**Which pressure gives CsW2N6 (Fd-3m) the density of states near the Fermi level we want?**

At which pressure does the density of states near the Fermi level of CsW2N6 (Fd-3m) reach 0.925 states/eV per atom, within 0.004 states/eV per atom? I answer this with PBE calculations in VASP 6.6.1. You can choose among 0, 2.5, 5, 7.5 and 10 GPa, since these are the settings at which runs can be done.

At 0 GPa, the first result is 1.015 states/eV per atom.
Because the first setting was already the last one available in its direction, a value that is too high leaves me with one side to search. I pick 2.5 GPa and obtain 0.995 states/eV per atom.
By a straight line through the two most recent points, the target lies at about 11.3 GPa. At 10 GPa, the closest setting I can use, I get 0.925 states/eV per atom.
Close enough: the search finishes here, after three runs in total.